We look for a crystal with a volume per atom of 26.12 Å³ within 0.40 Å³ among 12 crystals that contain phosphorus. Each candidate gets its own PET-OMat-S+D3(BJ) calculation in UPET. For each candidate, the mean atomic mass is already known:

| candidate | structure | mean atomic mass (u) |
|---|---|---|
| AlIn3P4 | P3m1 | 62 |
| BaSr2AsP | P4mm | 84 |
| Ga5SbAsP3 | P1 | 64 |
| AlGaAsP | Pmm2 | 51 |
| ZnCdAsPS6 | P1 | 48 |
| Al4AsP3 | R3m | 34 |
| AlGaIn2AsP3 | Cm | 62 |
| B4Sb2AsP | I-42m | 49 |
| AsPS3 | P2_1/c | 40 |
| Ga4B3P7 | Cm | 38 |
| Al2GaInSb2P2 | Cm | 68 |
| In5AsP4 | I-4 | 77 |

We let earlier results guide the choice: for crystals that contain phosphorus, the volume per atom is mostly larger where the mean atomic mass is higher. The search begins with B4Sb2AsP and obtains 15.00 Å³. Since the value is too low, we choose In5AsP4, with a higher mean atomic mass of 77 u, and obtain 26.14 Å³. That matches the target 26.12 Å³ within the tolerance, and the search stops at this crystal after two runs.